The lattice parameter a of Y2TaNbO8 (P2) depends on the pressure. The setting at which it reaches 5.0159 Å, within 0.0040 Å, is located here by calculations with PBEsol in Quantum ESPRESSO. It should be understood that results can be obtained solely at 0, 4, 8 and 12 GPa.

At 0 GPa, the starting point, the result is 5.0975 Å. The next run uses 8 GPa and gives 5.0387 Å. This setting was chosen because the value so far was too high, and pressure usually shortens the lattice parameters. On a linear estimate from the preceding two runs, the target should be met near 11.1 GPa. The next run is at 12 GPa, the nearest setting available, and gives 5.0133 Å. This result agrees with the target of 5.0159 Å within the tolerance, and the search ends after three runs.

All runs discussed in this entry are summarised in the table below, in chronological order.

```
pressure (GPa)	a (Å)
0	5.0975
8	5.0387
12	5.0133
```